# Maximum zone-centre phonon frequency without LO shift screening across crystals of space group P6_3mc

Question: which of 10 crystals of space group P6_3mc has a maximum zone-centre phonon frequency without LO shift of 389 cm⁻¹, within 5 cm⁻¹? Maximum zone-centre phonon frequency without LO shift was calculated one candidate at a time with PBE+D3(BJ) in the unnamed plane-wave code.

For reference, here is the bulk modulus of every candidate, taken from earlier calculations:

| candidate | bulk modulus (GPa) |
|---|---|
| GaS | 34.46 |
| GaInTe2 | 24.43 |
| TiTeS | 37.59 |
| GaSe | 30.89 |
| ReTeS | 58.20 |
| WPI | 76.42 |
| ReSeS | 55.60 |
| GaInSe2 | 28.17 |
| MoPI | 72.49 |
| GaInS2 | 31.33 |

Previous results for crystals of space group P6_3mc say that a higher bulk modulus mostly means a higher maximum zone-centre phonon frequency without LO shift, at least within this group. The search relies on that. The first run, for GaInSe2, gives 264 cm⁻¹. Too low, so next a crystal with a higher bulk modulus: MoPI (72.49 GPa), which gives 392 cm⁻¹. MoPI meets the target with 392 cm⁻¹, after two runs.